**Finding the shear strain between [001] and [010] at which Fe2CoNi (Pmm2) reaches a target mean nearest-neighbour distance**

We look for the shear strain between [001] and [010] at which Fe2CoNi (Pmm2) has a mean nearest-neighbour distance of 2.498 Å. A difference of 0.001 Å is allowed. The runs use SevenNet-0 in SevenNet. The available settings are 0, +1.2, +2.4 and +3.6 %. Runs at any other setting are not possible.

The first run, at +3.6 %, gives 2.490 Å.

The first run already sat at an end of the range and came out too low. So the search can only move in one direction. We try +2.4 % next. It gives 2.498 Å. The value matches 2.498 Å within the tolerance, and no further run is needed.